Using the unnamed code at the PBEsol level, we looked for a crystal among 14 films that contain chromium whose maximum atomic spin moment is 0.750 μB, within 0.090 μB, one calculation at a time.

The mean nearest-neighbour distance of each candidate is already known from earlier calculations:

```json
[
  {"candidate": "CrCoSi2(001)", "crystal structure": "P2_1", "film": "4.5 Å", "mean nearest-neighbour distance (Å)": 2.31},
  {"candidate": "CrAg2O2(10-10)", "crystal structure": "P-3m1", "film": "7.6 Å", "mean nearest-neighbour distance (Å)": 2.03},
  {"candidate": "Ti3CrCN3(010)", "crystal structure": "Cm", "film": "4.5 Å", "mean nearest-neighbour distance (Å)": 1.96},
  {"candidate": "CrB2(10-11)", "crystal structure": "P6/mmm", "film": "5.8 Å", "mean nearest-neighbour distance (Å)": 1.83},
  {"candidate": "LuCrO3(100)", "crystal structure": "Pnma", "film": "8.2 Å", "mean nearest-neighbour distance (Å)": 1.96},
  {"candidate": "Ti2CrN3(001)", "crystal structure": "Immm", "film": "17.5 Å", "mean nearest-neighbour distance (Å)": 2.03},
  {"candidate": "Mn2CrFePd2Si2(110)", "crystal structure": "–", "film": "8 Å, Cr at the surface", "mean nearest-neighbour distance (Å)": 2.47},
  {"candidate": "Ti3Cr2N5(100)", "crystal structure": "C2/m", "film": "4.3 Å", "mean nearest-neighbour distance (Å)": 1.88},
  {"candidate": "Hf2CrCN2(11-20)", "crystal structure": "P3m1", "film": "4.8 Å", "mean nearest-neighbour distance (Å)": 2.03},
  {"candidate": "VCrAs2(110)", "crystal structure": "Pmc2_1", "film": "14.4 Å", "mean nearest-neighbour distance (Å)": 2.38},
  {"candidate": "TaCrO4(110)", "crystal structure": "I4_1md", "film": "9.3 Å", "mean nearest-neighbour distance (Å)": 1.90},
  {"candidate": "ZrCrCN(11-20)", "crystal structure": "P3m1", "film": "4.5 Å", "mean nearest-neighbour distance (Å)": 1.99},
  {"candidate": "Ti2Cr2Sb3As(10-10)", "crystal structure": "–", "film": "14 Å, As at the surface", "mean nearest-neighbour distance (Å)": 2.64},
  {"candidate": "Cr2Te3(11-20)", "crystal structure": "R-3", "film": "6.8 Å", "mean nearest-neighbour distance (Å)": 2.62}
]
```

The choice is guided by earlier results for films that contain chromium: in these, a larger mean nearest-neighbour distance usually comes with a larger maximum atomic spin moment.

1. The first candidate is Ti2Cr2Sb3As(10-10), with a maximum atomic spin moment of 2.678 μB.
2. That is too high, so next is a crystal with a smaller mean nearest-neighbour distance: CrAg2O2(10-10), at 2.03 Å. It gives 2.391 μB.
3. The result is above the target, so we moved to CrB2(10-11), whose mean nearest-neighbour distance is smaller at 1.83 Å. It gives 0.000 μB.
4. Below the target, hence a larger mean nearest-neighbour distance: ZrCrCN(11-20), with 1.99 Å, gives 1.353 μB.
5. Linearly, the target should lie at a mean nearest-neighbour distance of about 1.92 Å. The nearest remaining crystal is TaCrO4(110) (1.90 Å), which gives 2.270 μB.
6. With TaCrO4(110) the result drifted away from the target, against expectation from the mean nearest-neighbour distance. So the mean nearest-neighbour distance is not all that counts, and we went on. Since the value is too high, a crystal with a smaller mean nearest-neighbour distance is chosen next. This is Ti3Cr2N5(100), with 1.88 Å, and it gives 0.811 μB.

This meets the target of 0.750 μB, so it is the crystal in question.